Which of 13 films that contain oxygen has a minimum direct gap of 1.9 eV, within 0.1 eV? The minimum direct gap is calculated for one candidate at a time with r2SCAN in VASP.

From earlier calculations, the mean nearest-neighbour distance of every candidate is already known, as listed below.

<table>
<tr><th>candidate</th><th>crystal structure</th><th>film</th><th>mean nearest-neighbour distance (Å)</th></tr>
<tr><td>Y2O3(0001)</td><td>P-3m1</td><td>5.8 Å</td><td>2.278</td></tr>
<tr><td>MgTi2O5(001)</td><td>Cmcm</td><td>5.0 Å</td><td>1.815</td></tr>
<tr><td>Ca2PbO4(010)</td><td>Pbam</td><td>9.7 Å</td><td>2.206</td></tr>
<tr><td>In2O3(100)</td><td>C2/m</td><td>17.4 Å</td><td>2.090</td></tr>
<tr><td>CsClO4(001)</td><td>F-43m</td><td>16.2 Å</td><td>1.757</td></tr>
<tr><td>GeO2(110)</td><td>I-42d</td><td>5.4 Å</td><td>1.695</td></tr>
<tr><td>CuBiSeO(100)</td><td>P4/nmm</td><td>3.9 Å</td><td>2.224</td></tr>
<tr><td>ScAlO3(11-20)</td><td>R-3</td><td>10.0 Å</td><td>1.897</td></tr>
<tr><td>Li2SiO3(110)</td><td>Cmc2_1</td><td>4.7 Å</td><td>1.684</td></tr>
<tr><td>GeSnO4(001)</td><td>I4_1/a</td><td>5.4 Å</td><td>1.830</td></tr>
<tr><td>MgZnO2(11-20)</td><td>R3m</td><td>4.9 Å</td><td>1.887</td></tr>
<tr><td>K2O(110)</td><td>antifluorite</td><td>9.0 Å</td><td>2.656</td></tr>
<tr><td>GaInO3(11-20)</td><td>R3c</td><td>10.5 Å</td><td>1.940</td></tr>
</table>

Since earlier results for films that contain oxygen show a smaller minimum direct gap mostly where the mean nearest-neighbour distance is larger, the candidates are chosen with this in mind.

The search begins with CuBiSeO(100), which gives 0.7 eV.

Since the result is too low, the next candidate has a smaller mean nearest-neighbour distance. GaInO3(11-20), with 1.940 Å, gives 1.9 eV.

With this crystal found, the search is complete after two runs.